Which of 10 crystals that contain scandium has an elastic constant C11 of 407.3 GPa, within 10.0 GPa? The elastic constant C11 is calculated with LDA in CP2K, one candidate at a time.

Previous calculations provide the formation energy for each candidate, shown in the table.

<table>
<tr><th>candidate</th><th>structure</th><th>formation energy (eV/atom)</th></tr>
<tr><td>ScAlP2</td><td>P3m1</td><td>-0.73</td></tr>
<tr><td>ScNO4</td><td>I4_1/amd</td><td>-1.79</td></tr>
<tr><td>ScAlIn2O6</td><td>P-6m2</td><td>-2.67</td></tr>
<tr><td>Sc2Ge2Te5</td><td>P-3m1</td><td>-0.71</td></tr>
<tr><td>YScAs2</td><td>P4/mmm</td><td>-1.54</td></tr>
<tr><td>Sc3AlN4</td><td>Pm-3m</td><td>-2.11</td></tr>
<tr><td>Sc4CN3</td><td>Pm-3m</td><td>-1.84</td></tr>
<tr><td>ScAlO3</td><td>R3c</td><td>-3.63</td></tr>
<tr><td>Sc2Se3</td><td>R-3m</td><td>-1.73</td></tr>
<tr><td>ScGaIn2O6</td><td>R3</td><td>-2.38</td></tr>
</table>

Guide for the choice: in earlier results for crystals that contain scandium, the elastic constant C11 was mostly lower where the formation energy was higher. Sc2Ge2Te5 comes first and gives 88.9 GPa. The value falls short of the target, so the next candidate has a lower formation energy. ScAlIn2O6, at -2.67 eV/atom, gives 291.8 GPa. The result is below the target. We move to a lower formation energy and take ScAlO3 (-3.63 eV/atom), which gives 404.2 GPa. This crystal matches the target value 407.3 GPa, so the search stops after three runs.